### Finding the share of Cd replaced by Al that gives Zn2Cd4Te3Se3 (Cm) a chosen lattice parameter c

We want to know at which share of Cd replaced by Al the lattice parameter c of Zn2Cd4Te3Se3 (Cm) reaches 10.503 Å, within 0.010 Å. We answer this with PBE calculations in VASP. Runs are available at 0, 8.33, 12.5 and 25 % and at no other settings.

Starting at 0 %, we get a result of 10.590 Å. With the first run at a limit of the range and its value too high, the remaining choices all lie on one side. The run at 12.5 % yields 10.502 Å.

This is within the tolerance, so the search is complete. An interpolation between the runs suggests that the value would be exactly 10.503 Å at about 12.36 %.